Matching a target band gap within a set of crystals of space group P6_3mc

The question is which of 13 crystals of space group P6_3mc has a band gap of 2.475 eV, within 0.100 eV. The band gap is calculated for one candidate at a time with PBE in VASP. Here is the mean atomic mass of every candidate, which is already available.

```
candidate	mean atomic mass (u)
SrMnS3	47.75
Al2GaN3	27.62
Mg2Sn3O8	40.98
MgTe	75.95
SiC3	16.03
GdCuSn	113.17
Hg2SeS	128.05
YNbInC	77.16
Zn2SeS	60.45
MgS	28.18
AlSbO4	35.46
AlBiO4	49.99
Cd2SeS	83.96
```

In crystals of space group P6_3mc, the mean atomic mass and band gap have tended to move in opposite directions in earlier results: a higher mean atomic mass mostly means a smaller band gap. That guides the search.

1. For the first calculation I took Al2GaN3. The result is 3.037 eV.
2. Too high, so the next choice is Mg2Sn3O8, whose mean atomic mass is higher at 40.98 u. The result is 1.956 eV.
3. A straight line through the last two results puts the target at a mean atomic mass of about 34.57 u. Of the remaining candidates, AlSbO4 is closest, at 35.46 u, and it gives 2.514 eV.

That is within tolerance, so this crystal is the answer to the search.